A maximum zone-centre phonon frequency without LO shift of 270 cm⁻¹, within 20 cm⁻¹, is to be found among 14 crystals of three elements. Calculations with PBE in the unnamed code are carried out for one candidate at a time.

Values of the volume per atom are available from earlier calculations for all candidates and are summarised in the following table.

```
candidate,structure,volume per atom (Å³)
Mn3Co2Ni,P4/mmm,11.938
Al3CoRu2,Pmmm,12.989
TiFe2Pd,P4mm,13.685
ZrTi3Se8,Cmmm,23.989
Ti5SnN6,C2/m,10.229
Al4Ni3Pt,Pm,13.050
ZrGe3O8,P2/m,10.576
TaNb2P3,P-6m2,16.004
MoSiC2,P3m1,11.733
Sc8P3I3,C2/m,23.788
LiInO,C2/m,16.930
TaInS2,P6_3/mmc,21.582
Sc2Si2O7,C2/m,11.783
NiAgAu2,F-43m,16.272
```

The selection makes use of the observation, from earlier results for crystals of three elements, that a larger volume per atom is mostly accompanied by a lower maximum zone-centre phonon frequency without LO shift. For the first candidate, Al4Ni3Pt, the calculation gives 375 cm⁻¹. A crystal with a larger volume per atom is needed because the last value is too high. The choice falls on TaNb2P3 (volume per atom 16.004 Å³), which gives 388 cm⁻¹. Against the expectation from the rule of thumb, the value for TaNb2P3 lies further from the target. It follows that the volume per atom is not all that matters, and further candidates are examined. To lower the result, a crystal with a larger volume per atom is required, and LiInO, with 16.930 Å³, is selected. It gives 627 cm⁻¹. The result for LiInO moved away from the target, contrary to the rule of thumb, so the volume per atom evidently does not account for everything. The search is continued. To lower the result, a crystal with a larger volume per atom is required, and Sc8P3I3, with 23.788 Å³, is selected. It gives 317 cm⁻¹. Since the value exceeds the target, a candidate with a larger volume per atom is chosen, namely ZrTi3Se8 (23.989 Å³). The calculation yields 289 cm⁻¹. After five runs, ZrTi3Se8 is found to meet the target, with 289 cm⁻¹.